We sought the strain along [0001] under uniaxial stress at which the uniaxial stress of MgPbSeS (R3m) reaches -1.7 GPa, within 0.2 GPa, using PBEsol calculations in VASP. Only the settings -2.4, -1.2, +1.2 and +2.4 % are accessible in the present set of runs.

The first run, at +1.2 %, gives 0.9 GPa. At this stage the result was too high. It is known that more stretching needs more tensile stress, so -1.2 % was chosen next, giving -0.9 GPa. The linear estimate from the last two runs is about -2.3 %. Choosing the nearest setting, -2.4 %, gives -1.7 GPa. This lies within the tolerance, and the search for -1.7 GPa ended after three runs.